TiO2 (rutile): adjusting thickness of a film with (100) faces to reach a given ionisation energy

The aim is to find the thickness of a film with (100) faces at which TiO2 (rutile) has an ionisation energy of 7.762 eV to within 0.020 eV, using PW91 in VASP 6.6.1. Before the calculations, the structures were relaxed using PBEsol. Calculations can only be run at the following settings: 4.6, 6.9, 9.2 and 11.5 Å.

We started at 6.9 Å, which gives 7.861 eV. The value is above the target. With only one point the direction is unclear, so a second run at 11.5 Å was made, giving 7.697 eV. Between 6.9 Å and 11.5 Å the target must be crossed, so 9.2 Å comes next. It gives 7.755 eV. Close enough to 7.762 eV, so the search is complete.